Among 13 crystals of 5 elements, a crystal with a band gap of 2.2 eV within 0.2 eV is sought. The band gap is calculated for one candidate at a time, with HSE06 in VASP. Before these calculations, the structures were relaxed with LDA.

Values of mean atomic mass, already known, are tabulated for the candidates below.

```
candidate               mean atomic mass (u)
ZrTiCd2S2O4 (I4mm)                     49.20
SrTiSnPbO6 (I-4)                       55.74
AgAuHgSiTe4 (I-4)                     130.49
HfSi2GeN4O2 (P1)                       39.53
Cd2Hg3PbSe3S3 (P31m)                  113.91
ScAl6Ga3In2P12 (P1)                    42.39
Ba2ScGaO4F2 (I4/mmm)                   49.13
Ba2CaZr4PbO12 (I4/mmm)                 53.94
AlGa3B2Sb5As (Cm)                      78.46
Al2Ga3BSb5As (Cm)                      79.81
ZrTiPb2S2O4 (I4mm)                     68.16
SrCaZnWO6 (Pc)                         47.29
Ba2SrCaTi4O12 (I4/mmm)                 39.29
```

For crystals of 5 elements, earlier results indicate that the band gap is mostly smaller where the mean atomic mass is higher. Candidates are chosen accordingly.

A value of 3.3 eV is calculated for the first candidate, Ba2SrCaTi4O12. As the last value lies above the target, SrTiSnPbO6, with a higher mean atomic mass of 55.74 u, follows. It yields 4.2 eV. For SrTiSnPbO6, the result departs from the target, against the expected tendency. This shows that more than the mean atomic mass is involved. The search proceeds. With the result too high, Al2Ga3BSb5As is calculated next, as its mean atomic mass of 79.81 u is higher. The value obtained is 0.8 eV. A straight-line estimate through the last two results gives a mean atomic mass of about 69.90 u. The nearest remaining candidate, ZrTiPb2S2O4 at 68.16 u, yields 2.2 eV. This is the crystal that was looked for. The search is concluded after four runs.